## Going through crystals of space group P-43m to hit a chosen bulk modulus

We're looking among 9 crystals of space group P-43m for one with a bulk modulus of 77.4 GPa, to within 5.0 GPa. We work through them one by one, using r2SCAN in the unnamed plane-wave code.

From earlier calculations we already know the mean nearest-neighbour distance for every candidate. The table lists them.

```
candidate,mean nearest-neighbour distance (Å)
In4As3P,2.6017
SnC7,1.7138
Si3Ge4Sn,2.4459
ZnBe3Se4,2.2764
Cu4SO,1.8868
Ga3InN4,1.9851
AlIn3N4,2.0076
GePb4C3,2.3941
Li3NbS4,2.3692
```

Earlier results for crystals of space group P-43m show that those with a larger mean nearest-neighbour distance mostly have a lower bulk modulus. We can use that to guide the choice. We start with Cu4SO, and its bulk modulus comes out at 95.7 GPa. Too high. Next is Ga3InN4, whose mean nearest-neighbour distance is larger at 1.9851 Å, and it gives 179.2 GPa. So Ga3InN4 took us further from the target, even though mean nearest-neighbour distance said otherwise. Mean nearest-neighbour distance is only a rough guide, and the search continues. Since the result is above the target, we pick Li3NbS4 with its larger mean nearest-neighbour distance of 2.3692 Å. That gives 11.6 GPa. From a straight line through the last two results, the target sits at about 2.2184 Å in mean nearest-neighbour distance. Nearest of the remaining candidates is ZnBe3Se4 (2.2764 Å), which gives 75.7 GPa. That's within the tolerance of the target, so we have found our crystal.